The question is which of 13 crystals that contain cobalt has a volume per atom of 11.722 Å³, within 0.100 Å³. I calculate the volume per atom for one candidate at a time with PET-OMat-S in UPET.

For every candidate I already have the mean atomic mass:

\begin{tabular}{lrr}
\hline
candidate & structure & mean atomic mass (u) \\
\hline
CoNi2B3 & Amm2 & 34.8 \\
La2FeCoO6 & P4/mmm & 48.9 \\
CoAgO2 & R-3m & 49.7 \\
Cd3CoSeS3 & Amm2 & 71.4 \\
Co2PtSi6 & Immm & 53.5 \\
Co3Rh3Ru2 & P3m1 & 86.0 \\
CoCu3 & Cmmm & 62.4 \\
Co3Cu & P-6m2 & 60.1 \\
TiNb2Co8Mo & P-4m2 & 66.8 \\
HfCo2 & cubic Laves & 98.8 \\
Co4Ir & C2/m & 85.6 \\
CoMoSi2 & P4/mmm & 52.8 \\
NbCo3 & Cu3Au type & 67.4 \\
\hline
\end{tabular}

Guide for the search: among crystals that contain cobalt, earlier results show that a higher mean atomic mass mostly comes with a larger volume per atom.

My first calculation is for Co3Rh3Ru2. It gives 13.000 Å³. The last value is too high. I continue with Co4Ir, whose mean atomic mass of 85.6 u is lower, and get 11.722 Å³. That matches the target of 11.722 Å³ within the tolerance, and I stop after two runs.